I looked for the pressure at which the mean nearest-neighbour distance of Nb (bcc) hits 2.851 Å (tolerance 0.004 Å), using PBE in GPAW. Runs are only available at 0, 4, 8 and 16 GPa.

At 0 GPa the result is 2.863 Å.

The value is too high, and since pressure usually brings the atoms closer together, the next run uses 8 GPa. It gives 2.822 Å.

A linear estimate from the last two runs points to about 2.3 GPa, so I ran the nearest setting, 4 GPa: 2.842 Å.

0 GPa and 4 GPa sit next to each other and their results straddle 2.851 Å, but both fall outside the tolerance. The nearer one is 4 GPa, at 2.842 Å. A linear estimate between them gives roughly 2.3 GPa.